Finding the right minimum direct gap among crystals that contain nitrogen

The task is to find, among 14 crystals that contain nitrogen, one with a minimum direct gap of 4.2 eV, give or take 0.1 eV. Candidates are calculated one by one with revPBE in Quantum ESPRESSO 7.5. Each structure had first been relaxed with PBE, a separate method from that used for the calculations themselves.

The table below gives the mean atomic mass, already known, for each of the candidates.

| candidate | structure | mean atomic mass (u) |
|---|---|---|
| YSc3AlN5 | R3m | 32.08 |
| LuSc3AlN5 | R3m | 40.69 |
| Lu2ZrS2N2 | P-6m2 | 76.19 |
| AlBN2 | R3m | 16.45 |
| Y2ScInN4 | I4/mmm | 49.20 |
| Si3Ge3N8 | P-6 | 29.59 |
| ScAlN2 | R-3m | 24.99 |
| Al3BN4 | Pm | 18.47 |
| Hf3Si3N8 | P-6 | 52.27 |
| GaIn2N3 | Cc | 56.90 |
| ScGaN2 | R-3m | 35.67 |
| InAlN2 | Pmn2_1 | 42.45 |
| ZnSiN2 | P3m1 | 30.37 |
| ScInN2 | R-3m | 46.95 |

For crystals that contain nitrogen, past results indicate that the mean atomic mass and the minimum direct gap tend to move in opposite directions. A higher mean atomic mass therefore points to a smaller minimum direct gap, which informs the next choice. The search opens with ScInN2, and the result is 2.4 eV. To bring the value up, the next choice has a lower mean atomic mass: Al3BN4, at 18.47 u, giving 4.2 eV. That settles it: this is the crystal that meets the target of 4.2 eV.